**Finding the share of As replaced by P for a target volume per atom in GaAs (zinc blende)**

The task is to find the share of As replaced by P that gives GaAs (zinc blende) a volume per atom of 22.84 Å³. The result may differ from the target by 0.06 Å³. Each run uses GFN1-xTB in tblite 0.8.0. The available settings are limited to 0, 25, 50 and 75 %.

A first calculation at 50 % yields 23.18 Å³. The first value lies above the target. One run cannot tell which way to move. A second run at 25 % gives 23.61 Å³. Drawing a straight line through the last two results gives about 70 % for the target. The nearest setting available is 75 %. It yields 22.82 Å³. This is within the tolerance of the target. The search stops here.